The mean nearest-neighbour distance of FeSi2 (P4/mmm) is to reach 2.4852 Å, within 0.0060 Å, by a suitable choice of share of Si replaced by Ge. Calculations with SevenNet-l3i5 in SevenNet find it. The available settings are limited to 0, 25, 50, 75 and 100 %.

Run 1, at 25 %, gives 2.3608 Å. The value is below the target, but one point gives no direction. A second run at 50 % gives 2.3634 Å.

The last step pointed the right way but stopped short. At 100 %, further on, the result is 2.4817 Å. Close enough to 2.4852 Å, within the tolerance. Done.